**Share of Sn replaced by Si and the volume per atom of GeSn (Pmma)**

The search described here concerns the share of Sn replaced by Si at which the volume per atom of GeSn (Pmma) attains 30.1 Å³, allowing a deviation of 0.4 Å³. It relies on calculations with PBE, run in the unnamed code. The set of permitted settings comprises 0, 25, 50, 75 and 100 % and nothing beyond these.

An initial calculation at 100 % yields 22.0 Å³. A result below the target at the outermost setting leaves only one direction open for the search. The calculation proceeds to 50 %, which gives 25.9 Å³. Since the previous change was in the right direction but too small, the setting is advanced to 25 %, where the result is 27.9 Å³. The direction of the last step was correct, but its size was insufficient, so a run at 0 %, beyond the previous setting, follows. It gives 30.1 Å³. This value lies within the tolerance, and the search concludes.